## KMo3Te3 (P6_3/m): thickness of a film with (0001) faces required for a given mean nearest-neighbour distance

For KMo3Te3 (P6_3/m), the mean nearest-neighbour distance is to be brought to 2.785 Å, within 0.002 Å, by choice of thickness of a film with (0001) faces. Each run is a calculation with PBEsol in Quantum ESPRESSO. Admissible settings: 4.6, 6.8, 9.1 and 11.4 Å. No intermediate values can be computed.

At 4.6 Å, the first run yields 2.759 Å.

The first run, made at the end of the available range, gave too low a value. This leaves the settings on one side only. Of these, 9.1 Å is next, and it yields 2.785 Å. The tolerance is met, so no further run is needed.